The task is to find, among 10 crystals that contain selenium, a crystal with a minimum direct gap of 1.696 eV, give or take 0.080 eV. Calculations with mBJ, carried out in VASP, are made for one candidate after another. Before these calculations, the crystal structures had been relaxed with a different method, namely PBEsol.

The mean atomic mass is already known for every candidate, and the table below lists it.

```
candidate    structure  mean atomic mass (u)
Zn4TeSe2S         Pmm2                 72.39
Cd4Hg4SeS7          Pm                 97.21
Mg2Zn3SeS4         R3m                 45.20
Na2Sb2TeSe3         Pm                 81.75
PbSe         rock salt                143.09
KLiSe2        P6_3/mmc                 51.00
Hg2SeS              Cm                128.05
Sn2Pb2Te3Se       C2/m                139.20
Na6AsPSe8          P-4                 54.73
Pt4Se3S5            Cm                 98.13
```

Since earlier results for crystals that contain selenium show that a higher mean atomic mass mostly goes with a smaller minimum direct gap, the mean atomic mass of each candidate serves as a guide in choosing which one to try.

The search begins with Na2Sb2TeSe3, which yields 1.443 eV. That result is too low, so a crystal with a lower mean atomic mass comes next: Na6AsPSe8, whose mean atomic mass is 54.73 u. It gives 1.481 eV. The result falls short of the target. We therefore choose Mg2Zn3SeS4, with its lower mean atomic mass of 45.20 u, and the calculation gives 3.298 eV. A straight line through the last two results puts the target at a mean atomic mass of about 53.60 u. Of the candidates left, KLiSe2 comes nearest, at 51.00 u, and it gives 1.712 eV. This is within the tolerance around the target of 1.696 eV, so the crystal sought has been found.